We seek the biaxial strain in the (100) plane for which the calculated volume per atom of TaAlO4 (Cmmm) equals 10.73 Å³ within 0.03 Å³. All runs use PET-OMAD-S in UPET 0.3.1. For this question, the available settings are -1, 0, +1 and +2 % only.

Starting at +1 %, the calculation gives 10.52 Å³.

So far the value is too low. It is known that stretching a crystal usually gives it more volume. The search therefore moves to +2 %, with the result 10.71 Å³. The result lies within the tolerance of the target value, and the search stops after two runs.